## Matching a chosen density of states near the Fermi level within crystals of the WC type

Which of 13 crystals of the WC type has a density of states near the Fermi level of 1.4 states/eV per atom, to within 0.1 states/eV per atom? The density of states near the Fermi level is calculated with revPBE in FLEUR, one candidate at a time. The structures used here were relaxed in advance at the PBEsol level. The candidates, with their known mean atomic mass:

| candidate | mean atomic mass (u) |
|---|---|
| HfN | 96.2 |
| ErHf | 172.9 |
| NbP | 61.9 |
| MoN | 55.0 |
| CoPt | 127.0 |
| TiRh | 75.4 |
| AlNi | 42.8 |
| NiPd | 82.6 |
| NbN | 53.5 |
| TaN | 97.5 |
| WN | 98.9 |
| NiPt | 126.9 |
| ErNb | 130.1 |

Earlier results suggest a rule for crystals of the WC type. Those with a higher mean atomic mass mostly show a higher density of states near the Fermi level, and the next candidate is picked accordingly.

First candidate: AlNi. It gives 0.4 states/eV per atom. Below the target, so the search moves to a higher mean atomic mass. NbP, with 61.9 u, gives 0.3 states/eV per atom. Against the rule of thumb, NbP ends up further from the target. Clearly mean atomic mass is not the only factor. The search goes on. Since the value is too low, NiPd is chosen for its higher mean atomic mass of 82.6 u. Its result is 1.9 states/eV per atom. Linear estimate from the last two results: a mean atomic mass of about 76.1 u. The closest remaining candidate is TiRh, at 75.4 u. It gives 1.5 states/eV per atom. The crystal matches the target of 1.4 states/eV per atom, so no further crystals need checking.